The question is at which biaxial strain in its plane the maximum zone-centre phonon frequency without LO shift of WS2 (single layer) reaches 446 cm⁻¹, within 1 cm⁻¹. I answer it with PBEsol calculations in CP2K 2026.2. The available runs cover -2, -1, 0, +1 and +2 %, with nothing in between.

The first run, at 0 %, gives 441 cm⁻¹. That is too low, and one run does not tell me which way to go, so I make a second run at -1 %. It gives 446 cm⁻¹. That is within the tolerance, and the search stops here.